The task is to find, among 12 nitrogen-doped crystals, a crystal with a change in volume per atom of −2.81 % to within 0.10 %. Each candidate is calculated in turn with GFN1-xTB in tblite. For each candidate, the distance to the site's neighbours has already been calculated, and these values are collected in the following table.

| candidate | crystal structure | defect | mean distance to neighbours (Å) |
|---|---|---|---|
| Ga3As2P | P3m1 | N-doped, cell of 24 atoms | 2.211 |
| TiRu3O8 | Cmmm | N-doped, cell of 24 atoms | 1.867 |
| WMoSe2S2 | P-6m2 | N-doped, cell of 24 atoms | 2.007 |
| VC | rock salt | N-doped, cell of 32 atoms | 2.058 |
| Ga3InAs2P2 | R3m | N-doped, cell of 32 atoms | 2.249 |
| PtS | P4_2/mmc | N-doped, +1.5% biaxial strain in the (001) plane, cell of 32 atoms | 2.029 |
| Si7SnC8 | Cm | N-doped, cell of 32 atoms | 1.963 |
| InAs | wurtzite | N-doped, cell of 36 atoms | 2.283 |
| Si4PbC5 | P3m1 | N-doped, cell of 30 atoms | 1.974 |
| WS2 | P6_3/mmc | N-doped, +2% biaxial strain in the (0001) plane, cell of 24 atoms | 2.014 |
| Si5SnC6 | P3m1 | N-doped, cell of 48 atoms | 1.974 |
| AlP | zinc blende | N-doped, cell of 32 atoms | 2.106 |

Previous results for nitrogen-doped crystals suggest that their change in volume per atom mostly falls as the distance to the site's neighbours rises, being smaller where the distance to the site's neighbours is larger. This relation guided which candidates were tried.

The first candidate is N-doped Si5SnC6, whose change in volume per atom comes out as −0.38 %. The result is above the target, so N-doped Ga3As2P, with a larger distance to the site's neighbours of 2.211 Å, is calculated next and gives −4.06 %. A straight line through the last two results puts the target at a distance to the site's neighbours of about 2.130 Å. Of the remaining candidates, N-doped AlP comes closest (2.106 Å), and it gives −2.74 %. This is the crystal that was sought, and the search ends here.